## Progress on finding a wanted minimum direct gap among crystals of three elements

This report follows a search among 12 crystals of three elements. The target is a minimum direct gap of 1.568 eV within 0.200 eV, and we calculate each candidate with HSEsol in the unnamed plane-wave code. We relax the crystal structures with PBE before these calculations.

For every candidate, the mean atomic mass is known in advance. The table lists it.

| candidate | structure | mean atomic mass (u) |
|---|---|---|
| Zr3TiO8 | C222 | 37.46 |
| Na4LiF5 | I4/mmm | 19.39 |
| BaSnO3 | cubic perovskite | 60.81 |
| Cs2SnCl6 | Fm-3m | 66.36 |
| LaRhO3 | R-3c | 57.96 |
| Ga4GeS8 | C2/m | 46.77 |
| Na3CuBr4 | P-43m | 56.52 |
| ZrTi3O8 | Cm | 30.23 |
| RbScO2 | P6_3/mmc | 40.61 |
| Si5GeN8 | Pm | 23.22 |
| Mn2BiBr | P-6m2 | 99.69 |
| Ba3Zr2S7 | I4/mmm | 68.24 |

Earlier results for crystals of three elements show that those with a higher mean atomic mass mostly have a smaller minimum direct gap, and this guides the choice.

The search begins with Mn2BiBr. Its minimum direct gap is 0.530 eV. We are below the target and move to a lower mean atomic mass: Ba3Zr2S7, at 68.24 u, yields 1.532 eV. With this result the crystal matches 1.568 eV, and the search stops after two runs.